For Si3Ge2Sn (Imm2), the aim is a mean nearest-neighbour distance of 2.4705 Å, within 0.0010 Å, and the biaxial strain in the (001) plane needed for it is sought through calculations with PBE in VASP. Runs could be performed at -1, -0.5, 0, +0.5 and +1 % and at no other settings.

Starting at 0 %, the value obtained is 2.4595 Å. The value so far was too low. Since stretching a crystal usually moves its atoms apart, the next run moved to +0.5 %, which gave 2.4650 Å. The last two runs, joined by a straight line, point to about +1.00 %. The closest available setting, +1 %, gives 2.4705 Å. The result falls within the tolerance, which concluded the search.